We calculate the change in volume per atom of 15 cerium-doped crystals one by one with r2SCAN in the unnamed code until one reaches 5.472 % within 0.200 %. Earlier calculations provide the distance to the site's neighbours of each candidate, listed below.

```
candidate  crystal structure                      defect  mean distance to neighbours (Å)
Al2O3                   Pbcn  Ce-doped, cell of 40 atoms                             2.29
Mo                       bcc  Ce-doped, cell of 32 atoms                             2.76
HfN                rock salt  Ce-doped, cell of 32 atoms                             2.39
W                        bcc  Ce-doped, cell of 32 atoms                             2.78
HfO2                  P2_1/c  Ce-doped, cell of 24 atoms                             2.27
Nb                       bcc  Ce-doped, cell of 32 atoms                             2.90
CaF2                fluorite  Ce-doped, cell of 24 atoms                             2.48
ZrO2                  P2_1/c  Ce-doped, cell of 24 atoms                             2.28
WSi2                  I4/mmm  Ce-doped, cell of 27 atoms                             2.76
MoN                 P6_3/mmc  Ce-doped, cell of 32 atoms                             2.36
Y2O3                    Ia-3  Ce-doped, cell of 40 atoms                             2.38
TiN                rock salt  Ce-doped, cell of 32 atoms                             2.27
BaTiO3                  Amm2  Ce-doped, cell of 30 atoms                             2.74
Ta2O5                   C2/c  Ce-doped, cell of 42 atoms                             2.23
SrTiO3      cubic perovskite  Ce-doped, cell of 40 atoms                             2.13
```

The choice follows a trend from earlier results for cerium-doped crystals: where the distance to the site's neighbours is larger, the change in volume per atom is mostly smaller.

1. We start with Ce-doped HfO2, which gives 3.261 %.
2. We are below the target and move to a smaller distance to the site's neighbours: Ce-doped SrTiO3, at 2.13 Å, yields 5.319 %.

This crystal meets the criterion, and the search closes.